# A search of crystals of three elements for a specified Debye temperature

We search among 12 crystals of three elements for a crystal with a Debye temperature of 478.0 K, within 20.0 K. We calculate the Debye temperature for one candidate at a time with LDA in VASP 6.6.1.

For each candidate, the volume per atom is known from earlier calculations, as the following table shows.

\begin{tabular}{lrr}
\hline
candidate & structure & volume per atom (Å³) \\
\hline
B2AsN & P-4m2 & 9.27 \\
InPS4 & I-4 & 22.63 \\
FeNi2Pt & Pmmm & 11.60 \\
SnSiO4 & Cmmm & 9.75 \\
Cu5AgCl6 & P3m1 & 18.55 \\
ScInN2 & C2/m & 11.60 \\
ZrMoSi2 & Pmm2 & 15.85 \\
Ta2VN3 & R32 & 9.82 \\
Mg4Te3Se & P-43m & 30.59 \\
NaLi2As & Heusler & 15.42 \\
LuGaO3 & R3c & 10.85 \\
YScN2 & P4/mmm & 12.56 \\
\hline
\end{tabular}

The choice of candidates follows a trend seen in earlier results for crystals of three elements. In these, a larger volume per atom usually comes with a lower Debye temperature.

For FeNi2Pt, the first candidate, the calculation gives 390.7 K.

The value falls short of the target. We therefore choose B2AsN, whose volume per atom is smaller at 9.27 Å³, and obtain 949.7 K.

Since the result is too high, the next candidate has a larger volume per atom. LuGaO3 (10.85 Å³) gives 428.4 K.

A linear estimate from the last two results places the target near a volume per atom of 10.70 Å³. The nearest remaining candidate, Ta2VN3 with 9.82 Å³, yields 685.0 K.

After four runs, we close the search without a suitable crystal. To meet the target of 478.0 K, the crystal needs a volume per atom between 9.82 Å³ and 10.85 Å³ according to the data and the search rule. No remaining candidate falls in this interval, and LuGaO3 comes closest at 428.4 K.